Which of 14 crystals that contain indium reaches a band gap of 1.8 eV, within 0.1 eV? We answer this with MN12-SX in VASP, calculating one candidate at a time. We take the crystal structures from relaxations carried out with r2SCAN.

The following table gives the known mean atomic mass for all candidates.

| candidate | mean atomic mass (u) |
|---|---|
| YSc2In2N5 (R-3m) | 48 |
| GaInBiAs (P-4m2) | 117 |
| Ga3InP4 (Pm-3m) | 56 |
| Sc2GaIn2N5 (R-3m) | 46 |
| Sc2AlInN4 (P4mm) | 36 |
| Al2Ga2InAs5 (Imm2) | 68 |
| GaInP2 (P4/mmm) | 62 |
| ZrInAu (half-Heusler) | 134 |
| InP (rock salt) | 73 |
| YSc2In2N5 (R3m) | 48 |
| HfInAu (half-Heusler) | 163 |
| Al2Ga2InP5 (Imm2) | 46 |
| GaIn3P4 (Pm-3m) | 67 |
| YSc2InN4 (P4mm) | 44 |

The search draws on a trend from earlier results: crystals that contain indium with a higher mean atomic mass mostly have a smaller band gap. The first candidate is Sc2GaIn2N5, with a band gap of 2.4 eV. Too high, so we choose InP, whose mean atomic mass is higher at 73 u. Its result is 0.0 eV. A linear estimate through the last two results gives a mean atomic mass of about 53 u for the target. Ga3InP4, at 56 u, comes closest among those left and yields 0.0 eV. Too low, so we choose YSc2In2N5 (R-3m), whose mean atomic mass is lower at 48 u. Its result is 1.8 eV. This crystal meets the target, and the search ends.